## TiTaCN (R3m): volume per atom as a function of pressure

This entry seeks the pressure at which TiTaCN (R3m) has a volume per atom of 10.313 Å³. A deviation of 0.010 Å³ is accepted. The runs use r2SCAN in VASP 6.6.1. The permitted settings are 0, 2, 4 and 6 GPa. Runs at other settings are not possible.

The first run, at 6 GPa, gives 10.245 Å³.

It is known that pressure lowers the volume per atom. The value reached so far is too low. The next run therefore uses 2 GPa. Its result is 10.376 Å³.

Drawing a straight line through the last two results gives about 3.9 GPa. The closest setting available is 4 GPa. It yields 10.310 Å³.

The tolerance is met. The search is complete after three runs.